Target band gap among crystals that contain antimony

The search covers 10 crystals that contain antimony and looks for a band gap of 1.009 eV within 0.050 eV. Each candidate is calculated in turn with WC in SIESTA. Before these calculations, each structure was relaxed with PBEsol. Known mean atomic mass for all candidates:

| candidate | structure | mean atomic mass (u) |
|---|---|---|
| Mg6SbPN2 | P4/mmm | 32.7 |
| Al2Ga3Bi2Sb3 | R3m | 104.6 |
| CdSbS2Br | C2/m | 75.6 |
| FeMoSbP | P3m1 | 76.1 |
| Y2CoAgSb2 | R3m | 98.0 |
| Al2Ga2SbAs3 | Fmm2 | 67.5 |
| GaInSbAs | Pmm2 | 95.3 |
| BaMnSbF | P4/nmm | 83.3 |
| TaSbO5 | Pm | 54.7 |
| AlGa2Sb2As | Imm2 | 80.8 |

Earlier results for crystals that contain antimony indicate that those with a higher mean atomic mass mostly have a smaller band gap, and the search uses this.

First, AlGa2Sb2As is calculated. Its band gap is 0.235 eV.

This is too low, so the next candidate has a lower mean atomic mass: TaSbO5, with 54.7 u. It gives 1.016 eV.

TaSbO5 gives 1.016 eV, which meets the target of 1.009 eV. The search took two runs.